Worked exercise: finding the biaxial strain in the (001) plane that gives Pd (fcc) a chosen mean nearest-neighbour distance

Our target is a mean nearest-neighbour distance of 2.729 Å for Pd (fcc), with a tolerance of 0.001 Å. The quantity to vary is the biaxial strain in the (001) plane. Calculations are done with PBEsol in the unnamed code. The calculations are limited to the settings 0, +0.75, +1.5 and +2.25 %.

The first run is at 0 %. It gives 2.740 Å. The first setting lies at the end of the range. Its value is too high. So the search continues on the one side that is left, with +0.75 %. This gives 2.735 Å. We draw a straight line through the last two results. It meets the target near +1.65 %. We run at +1.5 %, the closest setting, and get 2.729 Å. The result at +1.5 %, 2.729 Å, is close enough to 2.729 Å. We stop after three runs.